**Searching among crystals of 5 elements for a crystal with a chosen band gap**

The aim is to find which of 9 crystals of 5 elements has a band gap of 1.45 eV, within 0.10 eV, calculating one candidate at a time with PBE in CP2K 2026.2. Relaxation of the structures had been done with r2SCAN before this step. Known values of mean atomic mass for the candidates are collected below.

| candidate | structure | mean atomic mass (u) |
|---|---|---|
| BaNaNbBiO6 | F-43m | 55.8 |
| MgCdSiGeO6 | R3 | 33.3 |
| Al7Ga2InSb6As4 | Pm | 73.7 |
| Al2GaIn2Sb3As2 | Pm | 86.8 |
| Sc2TaNbRu4Si4 | Pm | 73.4 |
| Al4In2SbAs3P2 | Cm | 62.2 |
| Y2ScAl8InN12 | Cm | 30.1 |
| WPb3BrClO5 | Cmcm | 91.0 |
| NaLaHfTiO6 | F-43m | 48.4 |

For crystals of 5 elements, earlier results indicate that band gap mostly falls where mean atomic mass is higher. The search uses this to pick candidates.

The first candidate is MgCdSiGeO6, with a band gap of 2.77 eV. Since the result is too high, BaNaNbBiO6 is chosen next for its higher mean atomic mass of 55.8 u, and it gives 0.00 eV. Next, NaLaHfTiO6 is chosen, since its mean atomic mass of 48.4 u lies nearest to the 44.0 u given by a straight line through the last two results. It gives 2.35 eV. With three runs completed, the search comes to an end without finding the wanted crystal. Both the results and the rule behind the search point to a mean atomic mass between 48.4 u and 55.8 u. Among the candidates not yet computed, none has a value in that interval. The best result remains NaLaHfTiO6's, with 2.35 eV.